Which of 11 crystals that contain aluminium has a bulk modulus of 94.1 GPa, within 6.0 GPa? To answer this, the bulk modulus is computed for each candidate in turn, with PBEsol in the unnamed code. For each candidate, the volume per atom has been determined in earlier calculations:

```
candidate     structure  volume per atom (Å³)
ZrAlNi2        P6_3/mmc                14.250
Nb6AlSiC4         P-6m2                12.966
Al3Ni4Ge          Im-3m                11.777
ZrAl2W3C2          P3m1                13.860
ZnAlCuSe3            Cm                21.671
Sc4Al2GaInN8       P2/m                10.493
AlGa4Sb5            R3m                28.660
NbAlRhRu           P4mm                14.343
AlInBP3              Cm                18.394
HfZn2Al          P4/mmm                15.863
AlIn3As3N          P3m1                23.368
```

In selecting candidates, use was made of the observation that crystals that contain aluminium with a larger volume per atom mostly have a lower bulk modulus, according to earlier results.

The first calculation, for ZrAl2W3C2, yields a bulk modulus of 198.4 GPa.

The result lies above the target, so ZnAlCuSe3, whose volume per atom is larger at 21.671 Å³, is calculated next. It yields 69.7 GPa.

A linear estimate from the last two results places the target near a volume per atom of 20.190 Å³. The closest remaining candidate is AlInBP3 (18.394 Å³), which gives 94.6 GPa.

Its value lies within the tolerance, and it is thus the crystal sought.